**Which share of Hf replaced by Zr sets the volume per atom of HfInN2 (P4/nmm) to a given value**

Calculations with PET-MAD-S 1.6 in UPET 0.3.1 were used to find the share of Hf replaced by Zr at which the volume per atom of HfInN2 (P4/nmm) is 12.31 Å³, within 0.01 Å³. There are no runs outside 0, 25, 50, 75 and 100 %, so intermediate settings cannot be checked.

First run, at 75 %: 12.41 Å³. Too high. With a single point the direction is unknown, so a second run at 100 %: 12.46 Å³. A straight-line estimate through the last two runs gives about 25 %. Running the nearest setting, 25 %, yields 12.31 Å³. The target was 12.31 Å³, and this result is within the tolerance, which ends the search.